## Among crystals of space group I-4: finding a crystal with a given volume per atom

The task was to find a crystal with a volume per atom of 33.842 Å³, within 0.900 Å³, among 16 crystals of space group I-4. Calculations used PET-OMat-S in UPET, one crystal after another.

For each candidate, the mean atomic mass was known in advance. The table gives it.

```
candidate   mean atomic mass (u)
Li2InBS4                    33.5
NaGa2AgTe4                  97.6
GaInCu2S4                   55.0
ZnSi2GeP4                   39.8
Zn2SiSnP4                   50.2
Si5Ge2C                     37.2
ScHf2TaO8                   59.2
In2CdS4                     67.2
Pd3P                        87.6
HfSiSn2O8                   47.7
ZrZnCu2S4                   51.5
LiIn2AgS4                   59.1
CaLa4HgSe8                 102.0
MgGa2GeN4                   36.6
BaCuSnTe4                  118.6
Ag2GePbSe4                 101.4
```

Among crystals of space group I-4, a higher mean atomic mass had mostly gone with a larger volume per atom in earlier results. We used this to choose.

We started with Pd3P. It gave 14.581 Å³.

The result was below the target. We chose BaCuSnTe4, whose mean atomic mass was higher at 118.6 u. It gave 33.844 Å³.

This was the crystal we were looking for. The search stopped.